To identify which of 11 crystals of space group I-4m2 had a maximum zone-centre phonon frequency without LO shift of 276.4 cm⁻¹ within 20.0 cm⁻¹, the candidates were calculated individually with PBEsol in SIESTA. The following table records the volume per atom of the candidates, taken from calculations made earlier.

```
candidate,volume per atom (Å³)
Mg3Hg2Te5,34.63
In5Sb3As2,32.54
Ga3As2P,22.26
Al3As2P,22.32
In3As2P,27.74
NbAlO4,11.48
Zn2Cd3TeS4,24.32
LiZnAgS2,16.90
Ge4C,18.35
ScTaSi2O8,10.34
GaB2P3,14.32
```

Among crystals of space group I-4m2, a larger volume per atom had been found mostly to go with a lower maximum zone-centre phonon frequency without LO shift in earlier results. The search made use of this trend.

1. Starting with ScTaSi2O8, the calculation gave 1032.6 cm⁻¹.
2. To lower the result, a candidate with a larger volume per atom was selected, namely Mg3Hg2Te5 (34.63 Å³). It gave 286.5 cm⁻¹.

The value agreed with the target of 276.4 cm⁻¹, so this crystal was taken as the one sought.